Which pressure brings the minimum direct gap of Sn2CO2 (I-4m2) to 1.43 eV, give or take 0.01 eV? The answer comes from HSE06@PBE calculations in GPAW. Before these calculations, the crystal structures had been relaxed with PBEsol. Results are available for 0, 1.5, 3 and 6 GPa, and nowhere in between.

A first calculation at 0 GPa yields 1.34 eV. A first run at the edge of the range gave a value that was too low. Because settings remain on one side only, 1.5 GPa is tried next. It gives 1.40 eV. Since the direction was right but the step too small, 6 GPa comes next, with 1.60 eV. Results at 1.5 GPa and 6 GPa lie on either side of the target, so 3 GPa, lying between them, is next. It gives 1.47 eV. Between 1.5 GPa and 3 GPa, two neighbouring settings, the results bracket 1.43 eV, but neither is within the tolerance. 1.5 GPa is the nearer of the pair and gives 1.40 eV. Drawing a straight line between the two results suggests that the target would be reached at about 2.1 GPa.